Mg5Zn3O8 (R3m): density against biaxial strain in the (0001) plane

This section determines, by PBEsol calculations in the unnamed code, the biaxial strain in the (0001) plane that brings the density of Mg5Zn3O8 (R3m) to 5.04 g/cm³ within 0.01 g/cm³. Runs can be performed at -2.25, -1.5, -0.75 and 0 %, and at no other setting.

Run 1: at 0 %, result 4.88 g/cm³. The setting -1.5 % is chosen next, since the value so far is too low and stretching a crystal usually lowers its density. The calculation at -1.5 % gives 4.98 g/cm³. Assuming a straight line through the last two results, the target lies near -2.40 %. The run is made at the closest available setting, -2.25 %, and gives 5.04 g/cm³. The deviation from 5.04 g/cm³ is within the tolerance. The search is complete after three runs.